Finding the biaxial strain in the (110) plane that gives Zr2HfTiO8 (I-42m) a chosen minimum optical phonon frequency

We want the minimum optical phonon frequency of Zr2HfTiO8 (I-42m) to come to 88 cm⁻¹, give or take 2 cm⁻¹, by changing the biaxial strain in the (110) plane. Each run is a calculation with PBEsol in the unnamed code. Only the following settings are available for runs: -3, -2, -1 and 0 %.

The first run, at 0 %, gives 101 cm⁻¹. The result at the extreme setting exceeds the target, which leaves settings on a single side. Of these, -1 % is the next to run, and it returns 88 cm⁻¹. This result is close enough to the target of 88 cm⁻¹, and we stop here after two runs.